I wanted to find out which of 14 crystals that contain calcium had a formation energy of -3.3015 eV/atom, within 0.1000 eV/atom. The candidates were calculated one at a time with HSE06 in VASP.

For each candidate, the volume per atom was known from earlier calculations. The values were as follows.

```
candidate	structure	volume per atom (Å³)
Ca8Bi3PO2	Amm2	25.58
Ca2ScRuO6	C2/m	11.91
Ca2HgC3N6	C2/m	14.48
CaAu2SiS4	I222	24.62
CaSiAs2	I-42d	24.15
Ca6GeO8	Fm-3m	13.92
CaMgPb2P4	P222_1	28.46
CaTiO3	I4/mcm	11.15
Ca3SiO	Imma	20.91
Ca5Mg3C16	Fmmm	15.68
CaMgPb2P4	I-4	28.43
Ca2LuRuO6	C2/m	12.64
Ca2NbAlO6	Fm-3m	11.22
SrCa2AsN	P4/mmm	23.11
```

Since earlier results for crystals that contain calcium mostly paired a larger volume per atom with a higher formation energy, this was used to decide which candidate to try.

For the first candidate, Ca8Bi3PO2, the formation energy was -1.6544 eV/atom. Because the result was too high, the search turned to a smaller volume per atom. Ca5Mg3C16, with a volume per atom of 15.68 Å³, gave 0.1484 eV/atom. Against the rule of thumb, Ca5Mg3C16 took the result further from the target. The volume per atom was clearly not the only thing that counted, and the search went on. To bring the value down, a candidate with a smaller volume per atom was needed. The choice was CaTiO3, at 11.15 Å³, and its result was -3.3056 eV/atom. The result was within the tolerance, so this crystal was the one looked for.